We have 8 crystals of space group Cmcm and want the one whose formation energy is −2.35 eV/atom, give or take 0.07 eV/atom. Using PBE+U in VASP 6.6.1, we compute the formation energy candidate by candidate.

Each candidate's mean atomic mass is known in advance, and the table lists it.

| candidate | mean atomic mass (u) |
|---|---|
| Rb3Mn2O4 | 48 |
| CsGdZnSe3 | 99 |
| VReO3F2 | 46 |
| Eu2Zn2Al7Rh3 | 67 |
| Na4VHgO5 | 38 |
| GdAlPb | 130 |
| Na4NiAuO5 | 39 |
| NaVAg2F8 | 37 |

For crystals of space group Cmcm, earlier results suggest a simple rule: a higher mean atomic mass mostly means a higher formation energy. We follow it here.

Starting with Na4VHgO5, we get −1.76 eV/atom. Since the result is above the target, we pick NaVAg2F8, with a lower mean atomic mass of 37 u. Result: −2.37 eV/atom. That is within the tolerance, so the search is over.